This section searches 14 crystals of three elements for a mean nearest-neighbour distance of 2.163 Å, with a tolerance of 0.030 Å. We compute the mean nearest-neighbour distance of one candidate after another with MACE-MPA-0 in MACE 0.3.16.

The table below gives the known mean atomic mass of each candidate.

| candidate | structure | mean atomic mass (u) |
|---|---|---|
| Zr4Al3C6 | P6_3/mmc | 40 |
| Al4Ni2W3 | C222 | 86 |
| Hf2CN | C2/m | 96 |
| Ti3SnO8 | R-3 | 33 |
| HfSnS4 | Cmmm | 71 |
| TaNb2P3 | Fdd2 | 77 |
| Ni2CuSn | Pmmm | 75 |
| LiZnSb | P4/nmm | 65 |
| Lu2Zr2O7 | Fd-3m | 59 |
| AlGa4N5 | C2/m | 38 |
| TiV2C2 | R-3m | 35 |
| V2FeRu | P4/mmm | 65 |
| Ti3SnO8 | P3m1 | 33 |
| Pd4Se5S3 | R3 | 76 |

Earlier results for crystals of three elements show that those with a higher mean atomic mass mostly have a larger mean nearest-neighbour distance. This guides the choice of candidates.

The search starts with Pd4Se5S3. Its mean nearest-neighbour distance is 2.383 Å.

Too high a value calls for a lower mean atomic mass. With 65 u, LiZnSb fits, and its calculation yields 2.831 Å.

Here LiZnSb departs from the expected trend and moves away from the target, so more than the mean atomic mass matters. The search continues. We are above the target and move to Ti3SnO8 (R-3), whose mean atomic mass of 33 u is lower. This gives 2.002 Å.

Since the result falls short of the target, the next candidate has a higher mean atomic mass. We take Zr4Al3C6 (40 u) and find 2.180 Å.

With this crystal the search reaches its goal. It takes four runs in all.